## Picking a crystal with a given refractive index from crystals that contain sulfur

We are looking for a crystal among 12 crystals that contain sulfur with a refractive index of 2.100, give or take 0.020. Each candidate is calculated in turn with LDA in VASP. These calculations start from structures that had already been relaxed with r2SCAN. The table below lists the band gap for each candidate, as found in earlier calculations.

```
candidate     structure  band gap (eV)
ZnS              P6_3mc            2.0
Mg6SeS5           P-62m            3.0
LiYS2             I-42d            2.8
CaMgAlAgS4          I-4            2.0
Mg2AlAgS4         I-42m            2.2
ZnS         zinc blende            1.9
Mg6Se5S           P-62m            2.3
HfSiS4         I4_1/amd            1.6
Mg3SeS2            Cmcm            2.9
MgS           NiAs type            3.2
AlAgS2         P6_3/mmc            1.5
BeCdSeS            Pmm2            1.4
```

The choice is guided by a trend seen in earlier results for crystals that contain sulfur: the ones with a larger band gap mostly have a lower refractive index.

1. Our first calculation is for Mg2AlAgS4. The result is 2.235.
2. The result is above the target, so we move to a larger band gap and try LiYS2, at 2.8 eV. It gives 2.105.

This is close enough to the target of 2.100, so the search ends with this crystal after two runs.